The question is this. At which biaxial strain in the (0001) plane does the volume per atom of In4SeSO4 (P-6m2) reach 15.445 Å³, within 0.020 Å³? Calculations with r2SCAN in VASP 6.6.1 will answer it. Calculations are available only at the following settings: -1, -0.5, 0, +0.5 and +1 %.

The first setting is 0 %. It gives 15.361 Å³.
So far the result is too low. It is known that stretching a crystal usually gives it more volume. The search therefore moves to +1 %. The value there is 15.528 Å³.
Drawing a straight line through the last two points, we expect the target near +0.50 %. The run at +0.5 %, the nearest setting, gives 15.445 Å³.
That value falls within the tolerance, and the search stops here.